Target: a formation energy of -1.62 eV/atom, within 0.06 eV/atom, among 13 crystals that contain aluminium. Candidates are computed one by one using PBEsol in VASP 6.6.1. Earlier calculations give the mean nearest-neighbour distance of each candidate:

| candidate | mean nearest-neighbour distance (Å) |
|---|---|
| Mn3AlN (Pm-3m) | 2.016 |
| AlGa2N3 (P3m1) | 1.920 |
| Al5As2P3 (Cm) | 2.385 |
| ScZn2Al3O8 (R-3m) | 1.939 |
| AlInSe3 (R3c) | 2.561 |
| Mg2AlCuSe4 (I-42m) | 2.448 |
| Al5InSbAs3P2 (Cm) | 2.441 |
| AlSbP2 (R3m) | 2.420 |
| Al5Ir (I4/mcm) | 2.563 |
| AlGa3Sb2P2 (Pmm2) | 2.461 |
| AlGa2Cu3O6 (C2/m) | 1.878 |
| Al3P2N (I-4m2) | 2.163 |
| AlFeCoNi (P4mm) | 2.431 |

Earlier results for crystals that contain aluminium show that those with a larger mean nearest-neighbour distance mostly have a higher formation energy, which guides the choice. The search begins with AlSbP2, at -0.03 eV/atom. Above the target, hence AlGa2Cu3O6 next, whose mean nearest-neighbour distance of 1.878 Å is smaller. Result: -1.65 eV/atom. That is within tolerance. This crystal is the one looked for, and the search ends.